The aim is to find which of 12 crystals of space group P-4m2 has a minimum direct gap of 1.8 eV to within 0.1 eV. Candidates are taken one at a time and calculated with PBE in Quantum ESPRESSO. From earlier calculations, the volume per atom of each candidate is already known. The values are listed below.

| candidate | volume per atom (Å³) |
|---|---|
| HfPbO4 | 12.5 |
| Pb2TeSe | 44.8 |
| ScInN2 | 15.3 |
| LuVN2F2 | 11.7 |
| Zr2HfTiO8 | 11.2 |
| ZrTiO4 | 10.9 |
| InBP2 | 18.1 |
| ZrGe3O8 | 11.8 |
| Cd2SeS | 27.9 |
| YNbO4 | 11.7 |
| LuNbN2F2 | 12.1 |
| LuTaN2F2 | 12.1 |

In crystals of space group P-4m2, as earlier results show, the minimum direct gap mostly decreases as the volume per atom becomes larger. This served as our guide in the search.

The search begins with Cd2SeS. Its minimum direct gap is 0.7 eV.

Too low, so we move to a smaller volume per atom. The candidate ScInN2 has 15.3 Å³ and gives 1.8 eV.

That matches the target of 1.8 eV, and the search stops after two runs.